Calculations with MACE-MPA-0+D3(BJ) in MACE were used to determine the pressure at which SrTiO3 (cubic perovskite) attains a volume per atom of 11.95 Å³, within 0.03 Å³. Within this study, runs can be made at 0, 2, 4 and 6 GPa and at no other setting.

At 2 GPa, the initial calculation yields 11.89 Å³.

At this stage the result was too low. It is known that pressure lowers the volume per atom, so 0 GPa was chosen next, giving 12.02 Å³. Neither 0 GPa nor 2 GPa, which are neighbouring settings, gives a result within the tolerance, although the target of 11.95 Å³ lies between their values. The closest result is that of 2 GPa, namely 11.89 Å³. A linear estimate between the two points gives about 1.1 GPa.